## Identification of a crystal with a specified transverse speed of sound among crystals of space group Pm-3m

The aim is to identify which of 13 crystals of space group Pm-3m has a transverse speed of sound of 2.68 km/s, within 0.07 km/s. The transverse speed of sound is calculated for one candidate at a time with SevenNet-l3i5 in SevenNet.

The table below lists the mean nearest-neighbour distance of the candidates, as determined in earlier calculations.

```
candidate  mean nearest-neighbour distance (Å)
YTi3N                                    2.354
ZnCu3O4                                  2.128
Hf3VN4                                   2.241
Nb4CN3                                   2.231
Mg3ZnO4                                  2.139
Hf3TiN4                                  2.241
La3YO                                    2.817
Ta4CN3                                   2.215
V4CN3                                    2.064
Hf3CrN4                                  2.235
La3SnO                                   2.744
Ca3PbO                                   2.643
MgCd3O4                                  2.346
```

The choice of candidates is guided by earlier results for crystals of space group Pm-3m, in which a larger mean nearest-neighbour distance mostly goes with a lower transverse speed of sound.

Starting with Hf3VN4, a value of 2.98 km/s was obtained. Since the value was above the target, MgCd3O4 was tried next, with a larger mean nearest-neighbour distance of 2.346 Å. The result was 2.70 km/s. With this result inside the tolerance, the search among the crystals was concluded after two runs.